At which biaxial strain in the (10-10) plane does SiO2 (P3_221) have a minimum direct gap of 7.76 eV, within 0.01 eV? Calculations with HSE06@PBE in GPAW provide the answer. The geometries entering these calculations come from an earlier relaxation with PBE. Runs exist for -1.2, 0, +1.2 and +2.4 % and for no other settings, so the question has to be answered on this grid.

Our first run is at 0 %. It gives 7.73 eV.

We are below the target, and with only one run the way forward is not clear. At -1.2 % the value is 7.76 eV.

With this value inside the tolerance, the search is complete after two runs.